Tuning the volume per atom of ZrAl6W (C2/m) by adjusting the biaxial strain in the (001) plane

Our target is a volume per atom of 16.33 Å³ for ZrAl6W (C2/m), within 0.03 Å³, and the setting to vary is the biaxial strain in the (001) plane. Each run is a PBEsol calculation in VASP 6.6.1. Any answer has to come from a short list, since runs are available at -1, 0, +1 and +2 % and nowhere in between.

A first calculation at +1 % comes out at 16.10 Å³. So far the value is too low. Since stretching a crystal usually gives it more volume, the next setting to try is +2 %, which gives 16.32 Å³. The result is within the tolerance, so the search finishes after two runs.